The question is at which biaxial strain in the (001) plane the strain normal to the plane of NiO (rock salt) reaches 0.79 %, within 0.20 %. Calculations with MACE-MPA-0 in MACE 0.3.16 answer it. Calculations are available only at -2.4, -1.2, +1.2 and +2.4 %, so the answer must be chosen from these settings.

At -2.4 %, the starting point, the result is 1.66 %.
Because a crystal that is stretched in a plane usually gets thinner across it, a value that is too high calls for a move to +1.2 %. That setting gives -0.83 %.
A linear estimate from the last two results puts the target at about -1.1 %, so the run is made at -1.2 %, the closest setting available, and gives 0.83 %.
The result is within the tolerance, which ends the search after three runs.